The aim was to find the biaxial strain in the (0001) plane at which the density of PdPt (R-3m) came to 17.241 g/cm³, within 0.020 g/cm³. The runs used EAM in LAMMPS. Only a fixed set of settings was available for the simulations: -3, -2, -1 and 0 %.

The search began at -3 %, which gave 17.333 g/cm³. With the current value too high, the search drew on a basic fact: stretching a crystal usually lowers its density. Following it, the next run was made at -1 % and gave 17.132 g/cm³. Drawing a straight line through the two latest results suggested about -2.1 %. The nearest setting, -2 %, gave 17.244 g/cm³. This result fell within the tolerance, so no further runs were needed. In all, the search took three runs.